### Screening crystals that contain arsenic by density

One at a time, 8 crystals that contain arsenic are calculated with PBE in VASP until one shows a density of 4.6 g/cm³, within 0.1 g/cm³.

The table below lists the mean atomic mass, already known, for each candidate.

```
candidate           mean atomic mass (u)
In3SbAs2 (I-4m2)                   102.7
SnAs3 (Cu3Au type)                  85.9
NbAs (I4mm)                         83.9
AlIn2As3 (I-4m2)                    80.2
InAs (wurtzite)                     94.9
Al2BAs2 (P-3m1)                     42.9
AsO (zinc blende)                   45.5
TaAs (P4/mmm)                      127.9
```

Among crystals that contain arsenic, a higher mean atomic mass has mostly gone with a higher density in earlier results, and this guides the search.

To begin with, Al2BAs2 is calculated and yields 4.4 g/cm³. With the result below the target, AsO is chosen for its higher mean atomic mass of 45.5 u. It gives 4.6 g/cm³. The crystal thus meets the target within the tolerance, and the search ended.